We look among 17 crystals that contain indium for one with a longitudinal speed of sound of 3.247 km/s, to within 0.200 km/s. Each candidate is calculated separately with SevenNet-l3i5 in SevenNet 0.13.0. From earlier calculations, the volume per atom of each candidate is already known:

| candidate | structure | volume per atom (Å³) |
|---|---|---|
| ZnIn2O4 | spinel | 13.3 |
| AlGaInP3 | Imm2 | 22.7 |
| YSc2InN4 | I-4m2 | 12.8 |
| In3AsP2 | P3m1 | 27.5 |
| GaIn3Sb4 | P-43m | 34.9 |
| LiIn3P2Te2 | P-4m2 | 30.0 |
| Mg2Ga3InO8 | R-3m | 11.4 |
| Zr6In2Ni | P-62m | 21.8 |
| Y2Sc2InN5 | R3m | 13.1 |
| Hf2In2O7 | C2/m | 15.6 |
| YSc2In2N5 | Imm2 | 12.9 |
| AlIn3O6 | Cm | 12.8 |
| ScInO3 | P3m1 | 12.2 |
| ScIn3O6 | R3 | 12.9 |
| Ga2InAsP2 | Cm | 23.6 |
| AlIn5P6 | Cm | 25.5 |
| Sc2InN3 | P-3m1 | 12.0 |

We rely on a trend seen earlier for crystals that contain indium: where the volume per atom is larger, the longitudinal speed of sound is mostly lower. This helps decide which candidate comes next. We start with ScInO3. It gives 5.299 km/s. That is above the target, so the next candidate should have a larger volume per atom: AlGaInP3, whose volume per atom is 22.7 Å³. It gives 5.606 km/s. The result for AlGaInP3 moved away from the target, against the rule of thumb, so volume per atom is not all that counts. The search continues. To bring the value down toward the target, we try a larger volume per atom. GaIn3Sb4, at 34.9 Å³, gives 3.146 km/s. That result is within the tolerance, so this crystal is the one sought.